# Locating the biaxial strain in the (0001) plane that yields the required minimum direct gap in K3Sb (P6_3/mmc)

At which biaxial strain in the (0001) plane does the minimum direct gap of K3Sb (P6_3/mmc) come to 1.627 eV, within 0.008 eV? Calculations with mBJ, run in VASP, are used to find out. The geometries come from an earlier relaxation with PBEsol. The settings open to calculation are limited to -1, 0, +1 and +2 %.

The search begins at 0 %, which gives 1.749 eV.

Too high, but with only one point the direction is unclear. A second run at +1 % gives 1.699 eV.

On a linear estimate from the two latest runs, the target lies near +2.4 %. The nearest setting is +2 %, giving 1.629 eV.

That is close enough to the target of 1.627 eV, and the search stops after three runs.